The question is which of 14 crystals of three elements has a volume per atom of 9.92 Å³, within 0.60 Å³. I calculate the volume per atom with PET-OMAD-S in UPET, one candidate at a time.

I start from the mean atomic mass, which is available for all candidates:

| candidate | mean atomic mass (u) |
|---|---|
| SnSiO4 (Pc) | 35.13 |
| Pt2TeS (Fmmm) | 137.46 |
| ZrTaN2 (Pmma) | 75.05 |
| RbLiSe (P4/nmm) | 57.13 |
| KCd4P3 (R-3m) | 72.71 |
| Pb4Te3Se (R-3m) | 161.32 |
| NaLi3O2 (Pn-3m) | 12.63 |
| Li2ScAg2 (C2/m) | 54.92 |
| Li3Ag3Sn2 (Pmm2) | 72.73 |
| Cd6Te5Se (P2/m) | 115.95 |
| Ga2HgAs2 (Cmmm) | 97.98 |
| Nb3Zn4W3 (Amm2) | 109.18 |
| InTlS2 (I4/mcm) | 95.83 |
| CoNi2Si6 (I4/mmm) | 38.31 |

Earlier results for crystals of three elements show that those with a higher mean atomic mass mostly have a larger volume per atom. I used this to guide the choice.

1. Starting with CoNi2Si6, I obtain a volume per atom of 12.77 Å³.
2. Since the result is above the target, I picked a crystal with a lower mean atomic mass: NaLi3O2, at 12.63 u. It gives 9.92 Å³.

That matches the target of 9.92 Å³, and the search ends after two runs.